This search looks for a maximum zone-centre phonon frequency without LO shift of 602 cm⁻¹, within 10 cm⁻¹, among 12 crystals of three elements, calculating one candidate at a time with PET-OMAD-S in UPET. For each candidate, the bulk modulus from earlier calculations is as follows:

```
candidate,structure,bulk modulus (GPa)
Li2CdPt,F-43m,74
ZnSnAs2,I-42d,58
Al3AsP2,Pmn2_1,78
Zr3CN2,P-3m1,229
RbMgBi,P4/nmm,18
LiAg2Ge,Heusler,77
Al3PN2,Imm2,142
ZrPdSi,Pnma,156
Li2TlCd,F-43m,38
AlIn4As5,Cm,55
SnPb4Te5,I4/mmm,41
TiAl2Ru3,P-3m1,202
```

Among crystals of three elements, earlier results link a higher bulk modulus to a higher maximum zone-centre phonon frequency without LO shift in most cases. The search uses this.

The search starts with AlIn4As5, which gives 329 cm⁻¹. Below the target. Next is TiAl2Ru3, whose bulk modulus is higher at 202 GPa, giving 332 cm⁻¹. This is too low, so the next candidate has a higher bulk modulus: Zr3CN2, at 229 GPa. It gives 596 cm⁻¹. After three runs, Zr3CN2 gives 596 cm⁻¹, meeting the target.